At which share of B replaced by Ga does the maximum lasting d-shell moment of Fe2B (I4/mcm) come to 0.977 μB, to within 0.010 μB? Calculations with PBEsol+DMFT in w2dynamics 1.1.5 on the bands of Quantum ESPRESSO 7.5 are used to answer this. The calculations start from structures that had already been relaxed at the PBEsol level. DMFT describes the paramagnet at 600 K. Calculations are available only at the following settings: 0, 6.25, 12.5 and 25 %.

Starting at 0 %, the value obtained is 0.864 μB.

At the extreme setting used first, the value was too low. This leaves only the settings on one side to be tried. The run at 6.25 % gives 0.932 μB.

The straight line defined by the last two runs meets the target at approximately 10.4 %. The next run is therefore made at 12.5 %, the nearest available setting, giving 0.975 μB.

With this result inside the tolerance, the search is complete after three runs.

The following table records every run discussed here, in the sequence of execution.

```
share replaced (%)  max. lasting moment of a d shell (μB)
0                                                   0.864
6.25                                                0.932
12.5                                                0.975
```